### Finding the pressure that gives Si (diamond) a desired electronic permittivity

Calculations with LDA in Quantum ESPRESSO are used to determine the pressure at which Si (diamond) reaches an electronic permittivity of 13.175, allowing a deviation of 0.010. The calculations start from crystal structures that had already been relaxed with PBEsol. Calculations are available only at 0, 1.5, 3, 4.5 and 6 GPa, so the answer can be given only in terms of these settings.

The first run, at 3 GPa, gives 13.248.
Since the result is too high and the direction of change is not yet known, a second run is carried out at 1.5 GPa, which yields 13.302.
A straight line through the last two runs reaches the target at about 5.0 GPa. The nearest available setting is 4.5 GPa, which gives 13.206.
A linear estimate based on the last two runs puts the target near 5.5 GPa. Since the closest setting available is 6 GPa, the run is made there, with a result of 13.174.
With this value inside the tolerance, the search is complete, having taken four runs in total.

The runs described above are collected in the table below, in the order in which they were carried out.

| pressure (GPa) | electronic relative permittivity |
|---|---|
| 3 | 13.248 |
| 1.5 | 13.302 |
| 4.5 | 13.206 |
| 6 | 13.174 |